**Selecting among crystals of four elements by band gap**

Which of 14 crystals of four elements has a band gap of 3.5 eV, within 0.2 eV? To answer this, the candidates are calculated one at a time with HSE06 in VASP. Before these calculations, the structures were relaxed with LDA. The candidates and their known values of mean atomic mass are shown below.

```
candidate   structure  mean atomic mass (u)
Al6Sb2As3P       Pmm2                 55.10
TiSnPb2O6      P4/mmm                 67.70
Sr2HfSnO6      P4/mmm                 56.84
Cs2LiSbI6      P4/mmm                115.59
Na2Au2TeSe       P4mm                107.75
Au2HgSiTe4      I-42m                141.63
SrSc2TiO6          R3                 32.14
ZnCdHgTe3        Imm2                126.86
Mg3Zn4CdS8         Pm                 43.96
Al3Sb3As5P       P3m1                 70.98
Cd3HgTe3S         R3m                119.08
Ga6Sb2As3P       Pmm2                 76.47
Na2H2SO            Pm                 16.01
Zr2TiSiO8        Pmm2                 32.20
```

Earlier results for crystals of four elements show that those with a higher mean atomic mass mostly have a smaller band gap. This guides the choice.

The search begins with TiSnPb2O6, which gives 3.0 eV. This falls short of the target. The next crystal, Al6Sb2As3P, has a lower mean atomic mass of 55.10 u. Its result is 1.5 eV. The result for Al6Sb2As3P goes the wrong way. The mean atomic mass is therefore not the only factor. The search continues. Since the result falls short of the target, Na2H2SO follows, its mean atomic mass being lower at 16.01 u. The result is 4.4 eV. By a linear estimate, the target needs a mean atomic mass of about 28.14 u. Among the remaining crystals, SrSc2TiO6 is closest (32.14 u). It gives 5.2 eV. The value for SrSc2TiO6 does not follow the rule of thumb. It moved away from the target. Other factors besides the mean atomic mass matter. The search continues. As the last value lies above the target, Mg3Zn4CdS8, with a higher mean atomic mass of 43.96 u, follows. It yields 3.5 eV. The value is close enough to 3.5 eV. This crystal is therefore the answer.